The target is a maximum zone-centre phonon frequency without LO shift of 409.6 cm⁻¹ within 20.0 cm⁻¹. Candidates are 9 crystals of three elements, calculated successively with MACE-MPA-0 in MACE. Known values of mean atomic mass for all candidates are given below.

| candidate | structure | mean atomic mass (u) |
|---|---|---|
| SrHfZn2 | P4/mmm | 99.2 |
| TiMnSb2 | P-3m1 | 86.6 |
| CaNi3C | Pm-3m | 45.6 |
| HfSi5N8 | R-3m | 30.8 |
| TaSiGe | I4mm | 93.9 |
| Ni3Cu3Sn2 | Pmm2 | 75.5 |
| Ti3Pb2O8 | C2/m | 52.8 |
| VPdSi | P4/nmm | 61.8 |
| ZrTiSi2 | Pmmm | 48.8 |

Earlier results for crystals of three elements show that a higher mean atomic mass mostly goes with a lower maximum zone-centre phonon frequency without LO shift, which guides the choice. First, ZrTiSi2 is calculated: 357.7 cm⁻¹. Since the value lies below the target, we turn to CaNi3C, whose mean atomic mass is lower at 45.6 u. It gives 410.1 cm⁻¹. This crystal meets the target of 409.6 cm⁻¹, ending the search after two runs.